# Screening films with (11-20) faces that contain arsenic by surface energy

A surface energy of 0.379 J/m² is wanted, within 0.010 J/m². The candidates are 10 films with (11-20) faces that contain arsenic. Each is calculated in turn, with PET-OMAD-S in UPET. Values of mean nearest-neighbour distance from earlier calculations are available for all candidates. They are shown here.

| candidate | crystal structure | film | mean nearest-neighbour distance (Å) |
|---|---|---|---|
| Mg2Sn2As3(11-20) | R3m | 10.1 Å | 2.647 |
| MgCdAsCl(11-20) | P3m1 | 4.4 Å | 2.469 |
| GaIn2As3(11-20) | P3m1 | 8.6 Å | 2.535 |
| Ga2AsP(11-20) | P3m1 | 5.9 Å | 2.355 |
| GaInBiAs(11-20) | R3m | 11.0 Å | 2.566 |
| AlGaAsP(11-20) | P3m1 | 5.9 Å | 2.369 |
| In2SbAs(11-20) | P3m1 | 8.9 Å | 2.668 |
| GaTlAsP(11-20) | P3m1 | 6.1 Å | 2.440 |
| GaAs(11-20) | wurtzite | 8.0 Å | 2.428 |
| Ga3In2As5(11-20) | R3m | 6.2 Å | 2.482 |

For films with (11-20) faces that contain arsenic, earlier results indicate that a larger mean nearest-neighbour distance mostly goes with a lower surface energy. The candidates are chosen with this in mind.

First, AlGaAsP(11-20) is calculated. The result is 0.779 J/m².

This is too high. So a crystal with a larger mean nearest-neighbour distance is taken next: Mg2Sn2As3(11-20), with 2.647 Å. It gives 0.486 J/m².

The value is too high. The next candidate, In2SbAs(11-20), has a larger mean nearest-neighbour distance (2.668 Å). For it, 0.380 J/m² is obtained.

This crystal meets the requirement. The search is finished after three runs.